Let's find the pressure at which the lattice parameter b of AlIn7As6P2 (Pm) hits 4.264 Å, within 0.010 Å. We use UPET 0.3.1 with PET-OMat-S for each run. The settings we can run are 0, 2, 4 and 6 GPa, and those are the only ones available to us.

At 0 GPa, our first calculation comes out at 4.291 Å.

The result is too high. It helps to recall that pressure usually shortens the lattice parameters. Following that, we try 4 GPa, which gives 4.200 Å.

A straight line through the last two runs reaches the target at about 1.2 GPa. The nearest setting we can use is 2 GPa, and it gives 4.242 Å.

There is no setting left to try. Between 0 GPa and 2 GPa, which are neighbours, the result passes 4.264 Å, but both runs fall outside the tolerance. We report 2 GPa as the closest, with 4.242 Å, and note that a straight line between the two results gives about 1.1 GPa.